Among 9 crystals of space group P-4m2 that contain sulfur, one with a bulk modulus of 59.52 GPa, within 0.80 GPa, is sought. The bulk modulus is calculated for one candidate after another with r2SCAN in VASP. The table below lists the mean nearest-neighbour distance of the candidates as known from earlier calculations.

| candidate | mean nearest-neighbour distance (Å) |
|---|---|
| Al3CuAs2S2 | 2.3573 |
| Cd2SeS | 2.5839 |
| TlCuS2 | 2.3762 |
| Hg2SeS | 2.6058 |
| CdHgS2 | 2.5542 |
| AgGaS2 | 2.3602 |
| MgHgS2 | 2.4787 |
| Mg2SeS | 2.4884 |
| CuInS2 | 2.3570 |

Earlier results for crystals of space group P-4m2 that contain sulfur indicate that a larger mean nearest-neighbour distance mostly comes with a lower bulk modulus, and the candidates are chosen with this in mind.

As the first candidate, Cd2SeS is calculated, and its bulk modulus comes out as 56.20 GPa.

As the value is too low, CdHgS2 is calculated next, its mean nearest-neighbour distance being smaller at 2.5542 Å. The result is 59.71 GPa.

With this result, the search is concluded. This crystal meets the target.